Here is the search for a density of 7.77 g/cm³, within 0.30 g/cm³, among 12 crystals that contain hafnium. The density was calculated for one candidate at a time, with PBEsol in Quantum ESPRESSO. We already have the mean atomic mass for all of them, as listed here.

| candidate | mean atomic mass (u) |
|---|---|
| HfNiGe2 (Pmn2_1) | 96 |
| BaSrHfTiO6 (P4/mmm) | 55 |
| ScZrHf2N (Cmcm) | 101 |
| HfAlB4 (Pmmm) | 41 |
| Ba3HfSn2O9 (P-3m1) | 65 |
| ZrHfS4 (Cmmm) | 66 |
| HfCoBi (half-Heusler) | 149 |
| KLaHfTiO6 (Pmm2) | 50 |
| HfMo3N4 (C2/m) | 65 |
| HfSiO4 (R-3m) | 45 |
| HfTi2N3 (P-3m1) | 53 |
| ZrHf5N6 (P2/m) | 89 |

Earlier results for crystals that contain hafnium show that those with a higher mean atomic mass mostly have a higher density, and I used that to guide the choice.

First up was ZrHf5N6, at 12.91 g/cm³.

Too high, so I moved to a crystal with a lower mean atomic mass, namely HfSiO4 (45 u), which gave 8.15 g/cm³.

A linear estimate based on the last two runs points to a mean atomic mass of about 41 u, so I took HfAlB4, whose mean atomic mass of 41 u is the nearest remaining. It gave 7.55 g/cm³.

This crystal fits the target, so no further candidates needed checking.